Using PBE in VASP 6.6.1, we look for the pressure that gives In5Cu2 (I4/mmm) a density of 8.103 g/cm³, within 0.050 g/cm³. We are restricted to the settings 0, 2, 4, 6 and 8 GPa, since these are the only ones for which calculations can be run.

We begin at 0 GPa and obtain 7.561 g/cm³.

The value so far is too low. Since pressure raises the density, the next setting lies on the side that corrects this, and it is 2 GPa. It gives 7.856 g/cm³.

A straight line through the last two points meets the target at about 3.7 GPa. The nearest available setting, 4 GPa, yields 8.120 g/cm³.

With this result inside the tolerance, the search is complete. It took three runs.